# Tuning the shortest interatomic distance of MgO (rock salt) by pressure

This section determines the pressure for which the shortest interatomic distance of MgO (rock salt) is 2.113 Å within 0.001 Å. All runs use PBEsol in the unnamed plane-wave code. Runs are available at -1, 0, 0.3 and 3 GPa and at no intermediate or further settings.

The first calculation is done at 0.3 GPa and gives 2.106 Å. The result so far is too low. Since pressure usually brings the atoms closer together, the next run used 0 GPa, which gave 2.107 Å. From the last two runs, a linear estimate gives roughly -1.80 GPa. The next run is therefore at -1 GPa, the nearest possible setting, and gives 2.112 Å. This is within the tolerance, so the search ends after three runs.

The runs described above are listed in the following table in order of execution.

| pressure (GPa) | shortest distance (Å) |
|---|---|
| 0.3 | 2.106 |
| 0 | 2.107 |
| -1 | 2.112 |